### Finding the share of Y replaced by In that gives Y3AlO6 (R3) a desired band gap

The question here is at which share of Y replaced by In the band gap of Y3AlO6 (R3) reaches 2.4 eV, within 0.1 eV. Calculations with r2SCAN in VASP are used to answer it. Calculations are available only at the following settings: 0, 33.3, 66.7 and 100 %.

We begin at 0 % and obtain 5.2 eV.

Starting at the limit of the range, the first run gave too high a value. The remaining settings all lie on one side of it. Of these, 33.3 % comes next. Its run gives 4.5 eV.

The last step went the right way but not far enough, so we go on to 66.7 %, which gives 3.0 eV.

That moved in the right direction without reaching the target. A run further on, at 100 %, gives 2.4 eV.

That is close enough to the target of 2.4 eV, and the search stops.

For reference, all of the runs discussed so far are collected in the following table in the order in which they were made.

| share replaced (%) | band gap (eV) |
|---|---|
| 0 | 5.2 |
| 33.3 | 4.5 |
| 66.7 | 3.0 |
| 100 | 2.4 |